# Search among crystals that contain yttrium for a crystal with a set longitudinal speed of sound

It is to be found which of 16 crystals that contain yttrium reaches a longitudinal speed of sound of 5.07 km/s to within 0.09 km/s. For this, SevenNet-0+D3(BJ) calculations in SevenNet are run on one candidate at a time.

The mean atomic mass of each candidate is already known and is listed below.

| candidate | structure | mean atomic mass (u) |
|---|---|---|
| Y2InCu3O6 | C2/m | 48.27 |
| YTaO4 | P2_1 | 55.64 |
| Y3Al2In3N8 | Cm | 48.57 |
| YNbO4 | P2/c | 40.97 |
| YSc3Al4In4N12 | P3m1 | 39.96 |
| Y4HfGe3O14 | R-3m | 44.36 |
| LaY2ScO6 | R3 | 45.77 |
| LaY3Zr4O14 | R-3m | 45.20 |
| Y6ScInN8 | R-3m | 50.33 |
| Y4AlGaIn4N10 | P2/m | 52.58 |
| YAgSO | Pmm2 | 61.21 |
| Y2Cu3BiO6 | C2/m | 56.12 |
| YScInN3 | P3m1 | 48.45 |
| LaYZr2O7 | Imma | 47.48 |
| YAlO3 | cubic perovskite | 32.78 |
| La2YCu3O6 | C2/m | 54.45 |

Earlier results for crystals that contain yttrium show that those with a higher mean atomic mass mostly have a lower longitudinal speed of sound. This trend is used to guide the choice of candidates. A first calculation was made for Y6ScInN8, giving 6.69 km/s. The last result lies above the target, which points to a crystal with a higher mean atomic mass. YAgSO, at 61.21 u, produces 4.55 km/s. The linear estimate based on the last two results is a mean atomic mass of about 58.57 u. Since Y2Cu3BiO6, with 56.12 u, comes nearest among the remaining candidates, it was chosen, and 4.92 km/s was found. Drawing a straight line through the last two results gives a mean atomic mass of about 54.06 u for the target. Among those left, La2YCu3O6 (54.45 u) is nearest, and it yielded 5.07 km/s. The result matches the target, 5.07 km/s, and this crystal is accepted. The search is completed after four runs.